**Screening films that contain cadmium by band gap**

The task is to pick from 14 films that contain cadmium the one whose band gap is 2.1 eV, to within 0.1 eV. Each candidate in turn is calculated with PBEsol, using GPAW.

From earlier calculations, the candidates have these mean nearest-neighbour distances:

| candidate | crystal structure | film | mean nearest-neighbour distance (Å) |
|---|---|---|---|
| ZnCd3Te4(010) | Cm | 11.3 Å | 2.6882 |
| RbYCdAs2(010) | Cmc2_1 | 15.0 Å | 2.8158 |
| CdZnS2(11-20) | P3m1 | 7.9 Å | 2.3265 |
| Cd3SeS2(010) | Imm2 | 12.6 Å | 2.4984 |
| Li2CdGe(110) | Heusler | 9.0 Å | 2.7869 |
| CdS(11-20) | – | 8 Å, S at the surface | 2.4633 |
| CaCdF4(11-20) | R-3m | 5.7 Å | 2.2707 |
| CdHgS2(11-20) | P3m1 | 6.2 Å | 2.4690 |
| MnCdTe2(11-20) | P-3m1 | 4.1 Å | 2.8251 |
| ZnCd2Te2S(11-20) | P3m1 | 6.5 Å | 2.5359 |
| CaCdPb(10-10) | P-62m | 6.7 Å | 3.0384 |
| Cd5Te4Se(010) | R3m | 9.1 Å | 2.7088 |
| ZnCdSeS(11-20) | P3m1 | 6.1 Å | 2.3556 |
| CdSnP2(11-20) | P3m1 | 4.1 Å | 2.4392 |

Earlier results for films that contain cadmium link the two properties: a larger mean nearest-neighbour distance usually means a smaller band gap. We use this to choose.

Starting with Cd3SeS2(010), we obtain 1.2 eV. The value is too low. Next comes CaCdF4(11-20), whose mean nearest-neighbour distance is smaller, at 2.2707 Å. It gives 3.8 eV. Assuming a straight line through the last two results, the target lies at a mean nearest-neighbour distance of about 2.4196 Å. We pick CdSnP2(11-20), whose mean nearest-neighbour distance of 2.4392 Å is closest, and get 1.5 eV. With a straight line through the last two results, we expect the target near a mean nearest-neighbour distance of 2.3952 Å. We take ZnCdSeS(11-20) (2.3556 Å) and get 2.1 eV. This crystal fits. No further candidate is needed.